**A search of crystals of space group Pm-3m for a prescribed Young's modulus**

This entry searches 10 crystals of space group Pm-3m for a Young's modulus of 80.07 GPa, allowing a deviation of 6.00 GPa. Each candidate is calculated separately with PET-OMAD-S in UPET 0.3.1. The table below gives, for each candidate, the mean nearest-neighbour distance obtained in earlier calculations.

| candidate | mean nearest-neighbour distance (Å) |
|---|---|
| NbO | 2.097 |
| Ti3InGe | 2.528 |
| Sc3AlPb | 2.739 |
| Cs3KI4 | 3.759 |
| Ca3SbN | 2.600 |
| K4HBr3 | 3.221 |
| K4Cl3F | 3.044 |
| Mg4Se3S | 2.693 |
| Zn3CdO4 | 2.203 |
| Lu3InP | 2.739 |

Among crystals of space group Pm-3m, a larger mean nearest-neighbour distance has generally gone together with a lower Young's modulus in earlier results, and the search makes use of this. The search begins with Cs3KI4. Its Young's modulus is calculated to be 10.63 GPa. The value lies below the target. The search therefore turns to K4HBr3, whose mean nearest-neighbour distance of 3.221 Å is smaller, and obtains 22.34 GPa. As the result falls short of the target, the next candidate should have a smaller mean nearest-neighbour distance. Sc3AlPb, with 2.739 Å, gives 77.81 GPa. This value agrees with the target of 80.07 GPa within the tolerance, so this crystal is the one sought.